Finding the strain along [0001] under uniaxial stress at which WMoN2 (P-3m1) reaches a target Fermi velocity

At which strain along [0001] under uniaxial stress does the Fermi velocity of WMoN2 (P-3m1) reach 7.44 ×10⁵ m/s, within 0.01 ×10⁵ m/s? This question is answered by calculations with PBEsol in VASP 6.6.1. Each run must use one of the following settings: -1, -0.5, 0, +0.5 and +1 %.

At 0 %, the calculation yields 7.39 ×10⁵ m/s.
This is too low. Since a single run does not show in which direction to proceed, a second run is made at +0.5 %. It gives 7.35 ×10⁵ m/s.
A straight line through the last two runs reaches the target at about −0.63 %. The nearest available setting is −0.5 %, which gives 7.43 ×10⁵ m/s.
Since this is within the tolerance, the search is complete.

The table below lists all runs described above, in the order in which they were carried out.

| strain (%) | mean Fermi velocity (×10⁵ m/s) |
|---|---|
| 0 | 7.39 |
| 0.5 | 7.35 |
| −0.5 | 7.43 |